Which biaxial strain in the (0001) plane gives W4Se5S3 (P3m1) the wanted band gap

We search for the biaxial strain in the (0001) plane that brings the band gap of W4Se5S3 (P3m1) to 0.95 eV, allowing 0.01 eV, using HSE06@PBE in GPAW 26.7.0. The crystal structures had been relaxed with PBE+D3(BJ) before these calculations. We can run the calculation at -2, -1, 0, +1 and +2 %, but not at any other setting.

At −2 %, the first result is 1.22 eV. Run one was made at the edge of the available settings. Its value was too high, which leaves settings on one side only. Setting −1 % comes next and gives 1.20 eV. The last step went the right way but not far enough, so we continue to 0 %. It gives 1.19 eV. Since the last step fell short, we go on to +1 %, which returns 1.14 eV. Right direction, not far enough: we move on to +2 % and obtain 0.95 eV. This is within the tolerance, so the search stops here.